Screening crystals that contain aluminium for a target band gap

Question: which of 14 crystals that contain aluminium has a band gap of 1.95 eV, within 0.10 eV? The band gap is calculated for one candidate at a time with HSE06@PBE in GPAW. The crystal structures were relaxed beforehand with PBE.

The table gives the known mean atomic mass of each candidate.

```
candidate     structure  mean atomic mass (u)
Al4Sb2AsP          Pmm2                 57.17
NaLiAl2S4          P3m1                 26.52
GaAl3As4          P-4m2                 56.29
Al2GaIn3N6         C2/m                 46.02
Mg6Al3GaO12          Cm                 22.20
AlP                R-3m                 28.98
Ga3AlN4              Cm                 36.52
YAl2Ga3N6          P3m1                 36.34
AlGa3Sb2P2         Fmm2                 67.70
AlGaBP3              Pm                 33.41
AlGa2InO6         P-3m1                 37.72
AlInS3              R3c                 47.60
Al2Ga3SbN6           Cm                 39.08
AlGaIn2As2P2         Cm                 67.27
```

Among crystals that contain aluminium, those with a higher mean atomic mass have mostly had a smaller band gap in earlier results. The choice follows this trend. The first candidate, Al4Sb2AsP, gives 1.24 eV. Since the value is below the target, AlInS3 follows, with its lower mean atomic mass of 47.60 u. It gives 2.32 eV. Since the value is above the target, GaAl3As4 follows, with its higher mean atomic mass of 56.29 u. It gives 1.99 eV. That matches the target within tolerance. The search ends with this crystal.